To find the crystal among 9 films that contain gallium whose ionisation energy is 6.047 eV, within 0.080 eV, the candidates were calculated one by one with the unnamed plane-wave code at the r2SCAN+D3(BJ) level. For the structures, I used geometries that had been relaxed earlier with r2SCAN. The following table summarises the band gap of each candidate as known from earlier calculations.

| candidate | crystal structure | film | band gap (eV) |
|---|---|---|---|
| Ga2O3(001) | C2/m | 16.9 Å | 1.751 |
| Ga3InSb2As2(11-20) | P3m1 | 10.7 Å | 0.890 |
| GaIn5N6(10-10) | P31m | 15.6 Å | 0.541 |
| LuGaO3(11-20) | R3c | 10.8 Å | 3.367 |
| Al2Ga2GeO8(001) | C2/m | 22.9 Å | 2.191 |
| AlGa3P2N2(010) | Cm | 3.5 Å | 2.845 |
| ScGa3C3(11-20) | P-6m2 | 6.9 Å | 0.500 |
| AlGaIn2Sb4(010) | Cm | 4.5 Å | 1.383 |
| Sr2GaSbO6(100) | I4/m | 11.0 Å | 1.587 |

Earlier results for films that contain gallium show that those with a larger band gap mostly also have a higher ionisation energy, and this trend was used to guide the choice of candidates. The first calculation was done for ScGa3C3(11-20), and the result is 3.818 eV. This is too low, so the next candidate should have a larger band gap: AlGa3P2N2(010), with a band gap of 2.845 eV, which gives 5.999 eV. As this falls within the allowed deviation from 6.047 eV, this crystal is the one that was sought, and the search stopped here.